We look for a crystal among 16 indium-doped crystals that contain tin whose change in volume per atom is −0.497 %, to within 0.090 %. Each candidate is calculated in turn, using PET-OMat-S in UPET 0.3.1. Earlier calculations provide one distance to the site's neighbours per candidate. The table lists these values.

```
candidate      crystal structure                      defect  mean distance to neighbours (Å)
Si3Ge4Sn              I2_12_12_1  In-doped, cell of 32 atoms                             2.61
Ag2HgSnTe2Se2               Fmm2  In-doped, cell of 32 atoms                             2.74
TiSn3S8                     R-3m  In-doped, cell of 24 atoms                             2.66
Co3Sn2S2                    R-3m  In-doped, cell of 28 atoms                             2.77
Sr2HfSnO6                   I4/m  In-doped, cell of 40 atoms                             2.15
Ba2TiSnO6                  Fm-3m  In-doped, cell of 40 atoms                             2.18
Si2GeSn                     Pmm2  In-doped, cell of 24 atoms                             2.76
Ge7Sn                       P3m1  In-doped, cell of 32 atoms                             2.62
CuAu3Sn4                   P-3m1  In-doped, cell of 32 atoms                             2.87
BeCdSn2P4                    I-4  In-doped, cell of 32 atoms                             2.55
TiCo2Sn                  Heusler  In-doped, cell of 32 atoms                             2.65
NaLiSn4As4                  P2/m  In-doped, cell of 30 atoms                             2.72
SnSiO4                   P-42_1m  In-doped, cell of 24 atoms                             2.13
Au5Sn                        R32  In-doped, cell of 24 atoms                             2.98
La3SnO3                     C2/m  In-doped, cell of 28 atoms                             3.88
AuPtSn2                    P-3m1  In-doped, cell of 36 atoms                             2.86
```

For indium-doped crystals that contain tin, earlier results link the distance to the site's neighbours and the change in volume per atom. Where the distance to the site's neighbours is larger, the change in volume per atom is mostly smaller. This guides the selection.

The calculation for In-doped Co3Sn2S2 comes first. It yields −0.013 %. Too high, so we move to a larger distance to the site's neighbours. The candidate is In-doped Au5Sn, at 2.98 Å. The calculation yields −0.449 %. The tolerance is met by this crystal. The search took two runs in total.